**Identifying crystals of space group Immm with a target mean nearest-neighbour distance**

From a pool of 13 crystals of space group Immm, one candidate at a time is calculated with PBEsol in VASP 6.6.1, with the goal of finding a mean nearest-neighbour distance of 2.51 Å to within 0.03 Å.

Each candidate is listed below together with its mean atomic mass, which is known beforehand.

```
candidate   mean atomic mass (u)
Ni3Ru2Si10                    44
La2Sc3N5                      48
La2ScS3                       70
TiV3O8                        27
YSc2In2N5                     48
TiNb2N3                       46
Ca2CoO3                       31
Li2PdO2                       30
Hf4NbN5                       88
ZnCd3                        101
BaY2MnO5                      50
Mg2ZnTeSe2                    67
NiCuAu2Sn2                   126
```

Previous results for crystals of space group Immm reveal a positive correlation: those with a higher mean atomic mass mostly exhibit a larger mean nearest-neighbour distance. This informs the order of evaluation. The initial calculation, for Mg2ZnTeSe2, returns a mean nearest-neighbour distance of 2.72 Å. The result is above the target, so TiNb2N3, with a lower mean atomic mass of 46 u, is calculated next and gives 2.13 Å. With the value too low, a higher mean atomic mass is sought, and BaY2MnO5 (50 u) is selected. It returns 2.20 Å. The search concludes without identifying a suitable crystal. The data gathered so far, together with the search criterion, place the required mean atomic mass in the range 50 u to 67 u, yet no candidate still awaiting calculation lies in this range. The nearest value, 2.72 Å, belongs to Mg2ZnTeSe2.